## Finding a target band gap among crystals that contain germanium

To find, among 11 crystals that contain germanium, the one with a band gap of 1.613 eV, within 0.100 eV, I calculated the candidates one by one using LDA in CP2K 2026.2. From earlier calculations, the volume per atom of each candidate is already known, as the table below shows.

| candidate | volume per atom (Å³) |
|---|---|
| Ca3GeO (Imma) | 20.00 |
| Ti5GeSnC5 (Cm) | 11.30 |
| Si3Ge2SnN8 (C2) | 10.69 |
| Si3Ge (R3m) | 20.06 |
| GeSn2Pb3P6 (P31m) | 28.01 |
| Ge3SnO8 (C2/m) | 9.70 |
| ZnGeO3 (R-3) | 9.59 |
| Ga2Ge2O5 (P-3m1) | 11.34 |
| Ge5Sn (P2_1) | 21.30 |
| Al2CuGeS5 (P3m1) | 16.64 |
| Ge3Sn (P2_1/m) | 24.48 |

Earlier results for crystals that contain germanium show that those with a larger volume per atom mostly have a smaller band gap, and I used this to guide the choice.

1. To begin with I took Ga2Ge2O5, which gave 0.627 eV.
2. That is too low, so next I took a crystal with a smaller volume per atom: Ge3SnO8, whose volume per atom is 9.70 Å³. It gave 1.567 eV.

This is therefore the crystal the search was meant to find, reached after two runs.